At which biaxial strain in the (0001) plane does the mean nearest-neighbour distance of ZrAs (P6_3/mmc) reach 2.6974 Å, within 0.0020 Å? We answer this with a series of PBEsol calculations in VASP. Because the runs could be performed only at 0, +1.2, +2.4 and +3.6 %, the search for the wanted value is restricted to these settings.

The search opens with a run at 0 %, which gives 2.6804 Å.

The value so far was too low. Because stretching a crystal usually moves its atoms apart, the next run used +1.2 %, which gave 2.6910 Å.

Drawing a straight line through the last two results places the target near +1.9 %. The run at +2.4 %, the nearest possible setting, gives 2.7024 Å.

No setting reached the target. The neighbouring settings +1.2 % and +2.4 % bracket 2.6974 Å, but neither result falls within the tolerance. The closer of the two is +2.4 %, at 2.7024 Å, and a straight line between the two results reaches the target at about +1.9 %.